## A search among crystals that contain gold for a crystal with a given maximum zone-centre phonon frequency without LO shift

Among 15 crystals that contain gold, we seek one whose maximum zone-centre phonon frequency without LO shift equals 378.7 cm⁻¹ within 30.0 cm⁻¹, evaluating the candidates one after another with MACE-MPA-0+D3(BJ) in MACE. Earlier calculations provide the volume per atom for every candidate, as summarised below.

```
candidate   structure  volume per atom (Å³)
LiIn2AuSe4        I-4                 26.30
NaLaAu4O8         I-4                 13.74
AuSbP2Se6          C2                 25.62
CsLaAu4O8         I-4                 15.16
AuI          P4_2/ncm                 31.62
Au2HgSiTe4      I-42m                 30.53
Li7Au2N3         R-3m                 11.21
Rb3AuO2          R-3c                 24.97
Al2Au2SeS3         C2                 21.07
AgAuS            Cmcm                 19.68
Au2ICl           P4mm                 25.16
AlCd2AuTe4      I-42m                 32.31
AuBr         P4_2/ncm                 27.45
NbAuSe2O7        Cmcm                 14.33
AuSO3          P2_1/m                 14.42
```

Among crystals that contain gold, a larger volume per atom has mostly gone with a lower maximum zone-centre phonon frequency without LO shift in earlier results, which helped direct the search.

We begin with AuSbP2Se6, which gives 424.5 cm⁻¹. With the result too high, the search moves to AuBr, whose volume per atom of 27.45 Å³ is larger, and obtains 243.3 cm⁻¹. From the last two results, a linear estimate suggests a volume per atom of about 26.08 Å³. Among the remaining crystals, LiIn2AuSe4 (26.30 Å³) lies nearest and gives 365.5 cm⁻¹. The search thus ends with this crystal as the one that was sought.